For AlGa (C2/m), the thickness of a film with (100) faces is sought at which the mean nearest-neighbour distance equals 2.8333 Å within 0.0005 Å. The search uses PBEsol as implemented in GPAW 26.7.0. Only the settings 4.7, 9.5, 14.2 and 18.9 Å are available for these runs.

The search begins at 14.2 Å, where the value is 2.8318 Å. The value is too low. With only one point there is no indication of direction, so a second run follows at 9.5 Å, giving 2.8330 Å. With this the target of 2.8333 Å is met to within tolerance, and no further runs are needed.